Our task is to find the biaxial strain in the (0001) plane at which ZrTiNb2N4 (R3m) has a mean nearest-neighbour distance of 2.182 Å, within 0.002 Å. Calculations with r2SCAN, run in VASP 6.6.1, will answer it. Only the settings -2, -1, 0, +1 and +2 % are open to calculation, and no values in between can be tried.

The first run, at -2 %, gives 2.174 Å. So far the value is too low. Physics gives a clear hint here: stretching a crystal usually moves its atoms apart. Following that hint, we move to -1 % and obtain 2.181 Å. That is close enough to the target of 2.182 Å, so we stop.